Using PBE+D3(BJ) in VASP 6.6.1, we look for the biaxial strain in the (010) plane at which VOF3 (P2_1/c) reaches a strain normal to the plane of 1.1 %, allowing a deviation of 0.1 %. Runs exist for -1.5, -0.75, +0.75 and +1.5 % and for no other settings, so the question has to be answered on this grid.

A first calculation at +0.75 % yields −0.4 %.
Our current result is too low. We know from physics that a crystal that is stretched in a plane usually gets thinner across it. This points to −0.75 % as the next setting, and the calculation gives 0.6 %.
Drawing a straight line through the last two results, we expect the target near −1.50 %. We run the closest available setting, −1.5 %, and obtain 1.1 %.
This is within the tolerance of the target, so the search ends here.